Finding the biaxial strain in the (0001) plane that gives Be2AlGaIr4 (R-3m) its desired strain normal to the plane

The aim here is to find the biaxial strain in the (0001) plane at which Be2AlGaIr4 (R-3m) attains a strain normal to the plane of −0.704 %, to within 0.100 %. The answer comes from calculations with r2SCAN, run in VASP 6.6.1. Within this study, a crystal can be computed at -1.6, -0.8, +0.8 and +1.6 % only.

The first run, at −0.8 %, gives 0.735 %.
It is well established that a crystal that is stretched in a plane usually gets thinner across it. As the current result was too high, the setting +0.8 % was the sensible next choice, and it returned −0.667 %.
This meets the target within the tolerance, and two runs were needed in all.